At which biaxial strain in the (010) plane does the volume per atom of GeSnSe2 (Pmn2_1) reach 24.503 Å³? We allow a tolerance of 0.040 Å³ and find the answer with rev-vdW-DF2 calculations in Quantum ESPRESSO. We cannot choose any setting we like here. The only ones we can run are -2.25, -1.5, -0.75 and 0 %.

We begin at 0 %. This first run gives 25.353 Å³. The value so far is too high. We know that stretching a crystal usually gives it more volume, so the next setting should lie on the side this points to. We try -1.5 %, which gives 24.770 Å³.

The last two runs define a straight line, and that line reaches the target near -2.19 %. The closest setting on offer is -2.25 %. It gives 24.492 Å³. That result lies within the tolerance, and we can stop here. The search took three runs.